**Screening of crystals that contain zirconium for a chosen mean nearest-neighbour distance**

I wanted to find which of 12 crystals that contain zirconium has a mean nearest-neighbour distance of 2.5276 Å, within 0.0200 Å, calculating the mean nearest-neighbour distance for one candidate at a time with PET-OMat-S in UPET 0.3.1.

I list the candidates with their mean atomic mass, which was available before the search.

| candidate | mean atomic mass (u) |
|---|---|
| ZrTa5NiGe2 (Amm2) | 133 |
| ZrSiGe2 (Amm2) | 66 |
| Zr2HfTiSi4Ge4 (C2) | 68 |
| Zr3Ti2N5 (Immm) | 44 |
| ZrHfMoN3 (P3m1) | 68 |
| ZrTiPb2O6 (Pmm2) | 65 |
| ZrHfAl2N4 (P2/m) | 47 |
| ZrVN2 (P-6m2) | 43 |
| LuZrSb (I4/mmm) | 129 |
| ZrHf2C3 (I4/mmm) | 81 |
| Zr3N4 (Fd-3m) | 47 |
| Zr2VIr3Si3 (Amm2) | 99 |

For crystals that contain zirconium, earlier results show that a higher mean atomic mass mostly goes with a larger mean nearest-neighbour distance, and I choose the next candidate on that basis. I started with ZrHfAl2N4 and obtained 2.1390 Å. Since the value falls short of the target, I took ZrHf2C3, whose mean atomic mass is higher at 81 u. The result was 2.3198 Å. A straight line through the last two results puts the target at a mean atomic mass of about 120 u. Of the remaining candidates, LuZrSb comes nearest (129 u), and it gave 3.0443 Å. Linear estimate: mean atomic mass of about 95 u. Nearest remaining candidate: Zr2VIr3Si3, 99 u. Result: 2.5309 Å. With this result inside the tolerance, I have found the crystal, after four runs.